Sought here is the biaxial strain in the (001) plane that gives VW2 (Fmmm) a mean nearest-neighbour distance of 2.6410 Å within 0.0010 Å. The values come from PBEsol in ABINIT. Sampling is restricted to -1.6, -0.8, 0, +0.8 and +1.6 %, with nothing in between.

The search begins at 0 %, with a result of 2.6290 Å. That is too low, and one run does not show which way to go, so a second run follows at -1.6 %. It gives 2.6408 Å. This falls within the tolerance, so the search for 2.6410 Å ends with two runs.